For Cd2TeSe (P3m1), we searched for the thickness of a film with (11-20) faces at which the electron affinity equals 4.116 eV to within 0.030 eV, using PBE as implemented in GPAW. Only the settings 4.5, 6.8, 9.1 and 11.3 Å are accessible in these calculations.

Starting at 11.3 Å, we obtain 4.226 eV. Because the first run was made at an extreme setting and its value came out too high, the search can move in one direction only. With 9.1 Å, the result is 4.107 eV. That result lies within the tolerance, so the search stops after two runs.